Biaxial strain in the (010) plane needed for a target in-plane stress in SrBiIO2 (Cmcm)

Goal: find the biaxial strain in the (010) plane at which SrBiIO2 (Cmcm) has an in-plane stress of −0.55 GPa, within 0.10 GPa. We use PBEsol calculations in the unnamed code. The data set covers -1, -0.5, +0.5 and +1 % and no other settings.

At +1 %, the first run gives 1.12 GPa.
The last value was too high. It is known that more stretching needs more tensile stress. The next run therefore uses +0.5 %, and the result is 0.57 GPa.
A linear estimate places the target at about −0.52 %. So the next run is at −0.5 %, which gives −0.59 GPa.
This is within the tolerance. The search ends here.